## Search among films that contain sulfur for a set ionisation energy

Search among 9 films that contain sulfur for an ionisation energy of 5.7 eV, tolerance 0.1 eV. Method: PBEsol in Quantum ESPRESSO, one candidate per run.

From earlier calculations, the mean nearest-neighbour distance of every candidate is known. It is listed below.

| candidate | crystal structure | film | mean nearest-neighbour distance (Å) |
|---|---|---|---|
| MgS(110) | rock salt | 9.2 Å | 2.5088 |
| Hg2TeS(11-20) | R3m | 6.6 Å | 2.5719 |
| CdHgS2(11-20) | P3m1 | 6.2 Å | 2.4608 |
| Cd5TeSeS3(11-20) | R3m | 8.5 Å | 2.5320 |
| CsSO2F(010) | Pnma | 12.6 Å | 1.8545 |
| Hg3SeS2(110) | – | 12 Å, Se at the surface | 2.5092 |
| ZrS2(001) | P2_1/c | 12.4 Å | 2.4735 |
| ZnCd2SeS2(010) | Imm2 | 18.2 Å | 2.3996 |
| GaBSO2(010) | Ima2 | 13.5 Å | 1.6567 |

In earlier results for films that contain sulfur, mean nearest-neighbour distance and ionisation energy mostly move in opposite directions. A larger mean nearest-neighbour distance points to a lower ionisation energy. The next candidate is picked on that basis.

Run 1 is ZrS2(001). The ionisation energy comes out at 5.4 eV.

Below target. Next candidate: ZnCd2SeS2(010), whose mean nearest-neighbour distance is smaller at 2.3996 Å. Result: 5.7 eV.

This crystal fits the target 5.7 eV. The search ends here, after two runs.